We searched for the strain along [0001] under uniaxial stress that brought the uniaxial stress of Zr2HfNbN4 (R3m) to -2.28 GPa, within 0.50 GPa, using r2SCAN calculations in VASP 6.6.1. The available settings were -1.5, -0.75, +0.75 and +1.5 %, and no runs were made at other values.

We started at +1.5 %, which gave 4.54 GPa. So far the value had been too high. It is established that more stretching needs more tensile stress, so +0.75 % was chosen for the next run, and it gave 2.28 GPa.

The last two runs, joined by a straight line, pointed to about -0.76 %. The next run was therefore made at -0.75 %, the nearest available setting, and gave -2.35 GPa. That result was close enough to -2.28 GPa, so the search stopped after three runs.